We want to find the biaxial strain in the (0001) plane at which the minimum direct gap of Si3Ge3N8 (P-6) comes to 2.4 eV, to within 0.1 eV, using PBEsol calculations in VASP. We can run the calculation at -1.5, 0, +1.5 and +3 %, but not at settings between these values.

The search begins at +1.5 %, with a result of 2.8 eV. The value is above the target. With only one point we cannot yet see the direction, so the next run was at -1.5 %, giving 3.4 eV. A linear estimate from the two most recent runs gives about +3.5 %. The nearest available setting is +3 %, which yields 2.4 eV. The run at +3 %, giving 2.4 eV, meets the target of 2.4 eV. It took three runs.